### Search for a target surface energy among films with (010) faces

Among 12 films with (010) faces, a crystal is sought whose surface energy equals 0.911 J/m², within 0.080 J/m². Each candidate is calculated in turn with PET-OMat-S+D3(BJ) in UPET 0.3.1. Values of the mean nearest-neighbour distance, taken from earlier calculations, are shown for every candidate in the table.

<table>
<tr><th>candidate</th><th>crystal structure</th><th>film</th><th>mean nearest-neighbour distance (Å)</th></tr>
<tr><td>TaNbP2(010)</td><td>Imm2</td><td>6.6 Å</td><td>2.4552</td></tr>
<tr><td>Ga6As5P(010)</td><td>Cm</td><td>6.0 Å</td><td>2.4220</td></tr>
<tr><td>Al3InSb2P2(010)</td><td>Cm</td><td>4.2 Å</td><td>2.4211</td></tr>
<tr><td>Y2Si2O7(010)</td><td>P2_1/c</td><td>16.2 Å</td><td>1.7441</td></tr>
<tr><td>MgZn3O4(010)</td><td>Amm2</td><td>4.0 Å</td><td>1.9305</td></tr>
<tr><td>AlB2AsP2(010)</td><td>Imm2</td><td>3.4 Å</td><td>1.9843</td></tr>
<tr><td>MgZnO2(010)</td><td>Pmc2_1</td><td>5.6 Å</td><td>1.9011</td></tr>
<tr><td>In3BiS6(010)</td><td>P2_1/m</td><td>7.7 Å</td><td>2.4970</td></tr>
<tr><td>GeSnO4(010)</td><td>Cmmm</td><td>10.0 Å</td><td>1.9473</td></tr>
<tr><td>Al2InSb2As(010)</td><td>Cm</td><td>6.6 Å</td><td>2.5612</td></tr>
<tr><td>AlGaInP3(010)</td><td>Cm</td><td>4.0 Å</td><td>2.3462</td></tr>
<tr><td>Si3GeO8(010)</td><td>Immm</td><td>9.0 Å</td><td>1.7541</td></tr>
</table>

Among films with (010) faces, a larger mean nearest-neighbour distance has mostly gone with a lower surface energy in earlier results. The choice of candidate follows this.

For the first candidate, GeSnO4(010), the surface energy comes out as 1.362 J/m².

This is too high, so a crystal with a larger mean nearest-neighbour distance comes next: AlB2AsP2(010), whose mean nearest-neighbour distance is 1.9843 Å. It gives 0.947 J/m².

With this value inside the tolerance, the search is complete after two runs.